### The share of Ga replaced by Al that gives GaP (wurtzite) a chosen lattice parameter c

The task is to find a share of Ga replaced by Al for GaP (wurtzite). At that share of Ga replaced by Al, the lattice parameter c should be 6.351 Å, within 0.001 Å. Calculations with PBEsol in GPAW 26.7.0 answer this. The settings at which a calculation may be performed are restricted to 0, 33.3, 66.7, 83.3 and 100 %.

At 0 %, the first run yields 6.369 Å. The first value was too high. It came from a setting at the end of the range. Every other setting lies on the same side. We try 33.3 % and get 6.364 Å. The direction was right. The step was too short. So 83.3 % is next, and it gives 6.351 Å. The target is met within the tolerance. That ends the search after three runs.